Searching crystals of four elements for a wanted maximum zone-centre phonon frequency without LO shift

We looked for a crystal among 13 crystals of four elements whose maximum zone-centre phonon frequency without LO shift is 1439.53 cm⁻¹, within 30.00 cm⁻¹, calculating one candidate at a time using r2SCAN in the unnamed code. Earlier calculations give the following values of mean nearest-neighbour distance for the candidates.

\begin{tabular}{lr}
\hline
candidate & mean nearest-neighbour distance (Å) \\
\hline
AlCuC2O6 (R-3) & 1.4447 \\
ScAlCu2O4 (P-3m1) & 1.8825 \\
YSc2AlN4 (R3m) & 2.2256 \\
Sr2HfPbO6 (Fm-3m) & 2.2346 \\
Al4SbAs2P (P3m1) & 2.4586 \\
Ba2NbAlO6 (P4/mmm) & 2.1344 \\
Ba3BPO3 (P6\_3/mmc) & 2.1475 \\
AlGa2AsP2 (C222\_1) & 2.3810 \\
GaInAs2N4 (P3m1) & 1.9880 \\
HfSi2SnO8 (Cmmm) & 1.8374 \\
Al2Ga2SiO8 (C2/m) & 1.7716 \\
NaMg2AlTe4 (I-42m) & 2.7209 \\
Ba2HfNbO6 (P4/mmm) & 2.2308 \\
\hline
\end{tabular}

Earlier data on crystals of four elements point the way here. Those with a larger mean nearest-neighbour distance mostly show a lower maximum zone-centre phonon frequency without LO shift.

The search begins with Ba2NbAlO6, which gives 683.89 cm⁻¹.

Below the target, so the search turns to a smaller mean nearest-neighbour distance. For AlCuC2O6, with a mean nearest-neighbour distance of 1.4447 Å, the result is 1433.00 cm⁻¹.

That matches the target of 1439.53 cm⁻¹, and the search ends with this crystal.